Target mean nearest-neighbour distance for AlAs (zinc blende): search over the share of As replaced by Sb

We search for the share of As replaced by Sb that brings the mean nearest-neighbour distance of AlAs (zinc blende) to 2.5183 Å ± 0.0100 Å. All runs use SevenNet-0 in SevenNet. The choice of setting is limited to 0, 25, 50, 75 and 100 %.

First run: 0 %, giving 2.4805 Å.
The search started at an end of the range. That result is too low. The remaining settings all lie on one side. We run 25 % next and obtain 2.5147 Å.
This is within the tolerance, so the search ends.